AlBN2 (P-62m): pressure for a specified density

Goal: a density of 2.668 g/cm³ for AlBN2 (P-62m), within 0.010 g/cm³, set by pressure. All runs are rev-vdW-DF2 calculations in Quantum ESPRESSO. The answer must come from runs at 0, 1, 2 and 4 GPa, since these are the only settings that can be computed.

At 0 GPa, the result is 2.443 g/cm³. The value is too low. Since pressure raises the density, the next run uses 1 GPa, which gives 2.514 g/cm³. From a straight line through the last two points, the target lies near 3.2 GPa. At 4 GPa, the nearest setting, the result is 2.672 g/cm³. This is close enough to 2.668 g/cm³. The search is complete.